The task is to find the strain along [001] under uniaxial stress that brings the mean nearest-neighbour distance of Ta3Si2Ge4 (C222) to 2.611 Å, within 0.003 Å, with PBEsol calculations in VASP 6.6.1. Runs could be performed at -2, -1, 0, +1 and +2 % and at no other settings.

A first calculation at 0 % gives 2.600 Å.

Since stretching a crystal usually moves its atoms apart and the present value is too low, +2 % is the natural next setting. It yields 2.634 Å.

A straight line through the last two runs reaches the target at about +0.6 %. The nearest available setting, +1 %, gives 2.617 Å.

Between the neighbouring settings 0 % and +1 % the value passes through the target of 2.611 Å, but neither result is within the tolerance. Of the two, +1 % comes closest, with 2.617 Å. Interpolating linearly, the target would be reached near +0.6 %.

All runs are collected in the table below, in chronological order.

| strain (%) | mean nearest-neighbour distance (Å) |
|---|---|
| 0 | 2.600 |
| 2 | 2.634 |
| 1 | 2.617 |